We want to find the strain along [100] under uniaxial stress at which the transverse strain of Ca2Li2SbAs (Pmm2) reaches 0.16 %, within 0.03 %. To answer this, we run calculations with PBE in GPAW. Our runs are limited to the settings -2.4, -1.2, +1.2 and +2.4 %.

The first run, at −2.4 %, gives 0.34 %. So far the result is too high. We know that a crystal that is stretched in one direction usually shrinks across it. This points to −1.2 %, which yields 0.15 %. This lies within the tolerance of the target, so the search ends after two runs.